**Screening of crystals that contain indium for a target basal-plane phonon-limited hole mobility at 300 K**

The search covers 15 crystals that contain indium, with the aim of finding a basal-plane phonon-limited hole mobility at 300 K of 274.9 cm²/(V s) (tolerance 10.0 cm²/(V s)). Candidates were calculated one after another with r2SCAN in VASP. Mobilities combine HSE06 bands (VASP) with GGA electron–phonon couplings (Quantum ESPRESSO).

The table below lists the effective hole mass of each candidate as known from earlier calculations.

```
candidate	structure	hole mass (mₑ)
In3AsP2	I-4m2	0.1
InSiCN	P3m1	0.5
AlGaInP3	P3m1	0.3
Y2AlInN4	P3m1	0.5
Al2InP3	P3m1	0.3
Sc2AlInN4	P3m1	0.6
In2BP3	I-4m2	0.2
YSc2InN4	P4mm	0.4
InBN2	P-4m2	0.3
AlIn2AsP2	I-4m2	0.2
Al2InAs3	P3m1	0.2
GaInP2	P-4m2	0.2
AlGa2InAs4	P-4m2	0.1
Al2InAsP2	I-4m2	0.3
Al2InAsP2	P3m1	0.3
```

Earlier results for crystals that contain indium show that those with a larger effective hole mass mostly have a lower basal-plane phonon-limited hole mobility at 300 K. This trend guided the choice of candidates.

For Sc2AlInN4, the first candidate, the calculated basal-plane phonon-limited hole mobility at 300 K is 31.3 cm²/(V s).

Since the value falls short of the target, AlGaInP3 was taken next because of its smaller effective hole mass of 0.3 mₑ. The result is 207.3 cm²/(V s).

The value lies below the target. In2BP3, whose effective hole mass is smaller at 0.2 mₑ, was calculated next and gives 276.6 cm²/(V s).

This crystal is the one sought, and the search ends after three runs.